### Finding the pressure that gives Si2Bi2O (I4/mmm) a chosen lattice parameter a

We look for the pressure at which the lattice parameter a of Si2Bi2O (I4/mmm) reaches 5.2817 Å within 0.0050 Å, and answer this with PBE calculations in CP2K 2026.2. Calculations are possible at 0, 1, 2 and 3 GPa and at no intermediate or further settings.

A first calculation at 0 GPa gives 5.3831 Å. The current result is too high. It is known that pressure usually shortens the lattice parameters. The search accordingly steps to 2 GPa, where the value becomes 5.3145 Å.

A straight line through the two latest results crosses the target near 3.0 GPa. We therefore calculate at 3 GPa, the nearest setting, and get 5.2851 Å. This lies within the tolerance of the target, so the search ends.